For ZnAlAsS (R3m), the share of As replaced by P is sought at which the bulk modulus equals 73.84 GPa to within 0.50 GPa. The bulk modulus is calculated with PET-OMat-S using UPET. The accessible settings are limited to 0, 33.3, 66.7 and 100 %, and the answer is therefore confined to these values.

The series began at 0 %, with a result of 64.46 GPa. Because the first run was made at the extreme setting and its result was too low, the search can proceed in one direction only. The run at 33.3 % followed and gave 67.25 GPa. Since the last step did not go far enough, 66.7 % was tried next. The result was 70.69 GPa. A straight line through the last two runs reaches the target at about 97 %. The nearest available setting, 100 %, gave 73.93 GPa. The target is thus met within the tolerance, and the search concludes.